Screening crystals of space group Pmc2_1 by longitudinal speed of sound

Our target is a longitudinal speed of sound of 5.425 km/s, with a tolerance of 0.100 km/s, somewhere among 11 crystals of space group Pmc2_1. We calculate the candidates one by one with PBE in VASP.

We start from the mean nearest-neighbour distance of the candidates, taken from earlier calculations and collected in the table below.

```
candidate,mean nearest-neighbour distance (Å)
MgZnSe2,2.512
In2PN,2.298
ZnCdTe2,2.725
Ti2NiPtSi2,2.434
SrMgC2O6,1.499
ZnCdSe2,2.534
Ga2PN,2.094
CdZnS2,2.411
Al2PN,2.038
NiIrSi2,2.345
Al2SbAs,2.540
```

Earlier results for crystals of space group Pmc2_1 show that those with a larger mean nearest-neighbour distance mostly have a lower longitudinal speed of sound. This guides which candidate to try next.

The search begins with Al2PN, whose longitudinal speed of sound is 8.755 km/s. The target lies below this result, so the search continues with Al2SbAs, which has a larger mean nearest-neighbour distance of 2.540 Å. It yields 5.083 km/s. The linear estimate from the last two results is a mean nearest-neighbour distance of about 2.493 Å. We take MgZnSe2, the nearest candidate left with 2.512 Å, and obtain 4.344 km/s. The result for MgZnSe2 does not follow the rule of thumb and moves away from the target. We keep in mind that the mean nearest-neighbour distance is not the only factor and go on. Since the value is too low, we pick NiIrSi2, whose mean nearest-neighbour distance is smaller at 2.345 Å. The calculation gives 5.524 km/s. This crystal therefore meets the target of 5.425 km/s, and the search is complete after four runs.